**Choosing among crystals of four elements by effective electron mass**

The task is to find, among 12 crystals of four elements, one with an effective electron mass of 0.53 mₑ within 0.02 mₑ. Candidates are calculated one after another using PBE in the unnamed plane-wave code.

Earlier calculations give the band gap of each candidate, as listed in the table below.

| candidate | structure | band gap (eV) |
|---|---|---|
| SrCaTi2O6 | Pmm2 | 2.1 |
| Y2Al3BN6 | Cm | 2.2 |
| MgZn2Cd2S5 | R3m | 1.5 |
| ScInCu2O4 | P-3m1 | 0.6 |
| AlGaBi2O6 | R3 | 3.0 |
| YGaIn2N4 | Cm | 0.4 |
| CaZn4CdO6 | Cm | 0.9 |
| NaCa2Nb3O10 | P4/mmm | 1.7 |
| Li2ScAlO4 | P-3m1 | 3.5 |
| BaSr3Sn4O12 | P-42m | 1.4 |
| Y2ScInN4 | I-4m2 | 0.8 |
| Al2Ga3As4P | R3m | 0.7 |

Among crystals of four elements, a larger band gap has mostly gone with a larger effective electron mass in earlier results. This helps us decide which candidate to try.

The search begins with YGaIn2N4, for which the result is 0.10 mₑ.

This is too low, so the next candidate should have a larger band gap: Y2Al3BN6, with 2.2 eV. It gives 0.47 mₑ.

The value lies below the target, and the next choice is therefore AlGaBi2O6, with a larger band gap of 3.0 eV. Its result is 0.52 mₑ.

This crystal meets the requirement, so no further candidates need to be checked.